**Finding the biaxial strain in the (001) plane that gives Ca4Sb2O (I4/mmm) a chosen maximum zone-centre phonon frequency without LO shift**

For Ca4Sb2O (I4/mmm), the question is which biaxial strain in the (001) plane gives a maximum zone-centre phonon frequency without LO shift of 416.4 cm⁻¹ within 4.0 cm⁻¹. It is answered with PBEsol calculations, run in VASP 6.6.1. The choice is limited to -3, -2, -1 and 0 %, since these are the only settings at which runs can be made.

The search starts at 0 %, with a result of 345.9 cm⁻¹. The first run used a setting at one end of the available range, and its result was too low. Only settings on one side of it remain, so the next run uses -2 %, which gives 392.8 cm⁻¹. The last two results, joined by a straight line, reach the target at about -3.0 %. A run at -3 %, the nearest setting, gives 417.4 cm⁻¹. Since this falls within the tolerance, the search is complete after three runs.